The following runs, performed with TASK in VASP, seek the strain along [1-100] under uniaxial stress that brings the minimum direct gap of Al4C3 (R-3m) to 2.564 eV, with a tolerance of 0.007 eV. Relaxation of the crystal structures had been carried out beforehand with r2SCAN. Calculations are available only at the following settings: -4.5, -3, -1.5 and 0 %.

The search begins at -3 %, where the result is 2.633 eV. The result lies above the target. To establish the direction of the trend, a second run is performed at -4.5 %, with the result 2.569 eV. The result is within the tolerance, so no further run is needed. In total, two runs were made.